### Tuning the mean nearest-neighbour distance of Y2ScAlN4 (R-3m) through the biaxial strain in the (10-10) plane

The task was to set the biaxial strain in the (10-10) plane so that Y2ScAlN4 (R-3m) had a mean nearest-neighbour distance of 2.231 Å, within 0.001 Å. Calculations with LDA in CP2K answered it. The available settings were 0, +0.5, +1 and +1.5 %. No others could be used.

The first run was at 0 %. It gave 2.238 Å.

The first run had used the setting at one end of the range. Its result was too high. Only settings on one side were left. The next was +0.5 %. It gave 2.231 Å.

The result was close enough to the target of 2.231 Å. The search ended after two runs.